Calculations with PET-OMat-S in UPET are used, one candidate at a time, to find which of 10 crystals that contain phosphorus has a shear modulus of 57.9 GPa to within 2.0 GPa. For each candidate, the formation energy is already known from earlier calculations and is given in the following table.

| candidate | structure | formation energy (eV/atom) |
|---|---|---|
| Ti2AlNi2P | R3m | -0.668 |
| Ni3P2Cl2 | C2/m | -0.430 |
| Ga5As4P | I-4 | -0.346 |
| Ga7As5P2 | R3m | -0.349 |
| AlGaAuP3 | P3m1 | -0.242 |
| B2PN | P-4m2 | -0.316 |
| Li5MoP2N | P4/mmm | -0.514 |
| Al3Sb2P | I-4m2 | -0.251 |
| AlGa2In2P5 | Imm2 | -0.368 |
| In3Sb2P | I-4m2 | -0.115 |

The choice of the next candidate draws on earlier results for crystals that contain phosphorus: there, a higher formation energy mostly accompanies a lower shear modulus.

1. A first calculation for Ni3P2Cl2 yields 31.0 GPa.
2. With the value too low, Li5MoP2N follows, having a lower formation energy of -0.514 eV/atom. It gives 58.0 GPa.

This crystal is therefore the one that was sought.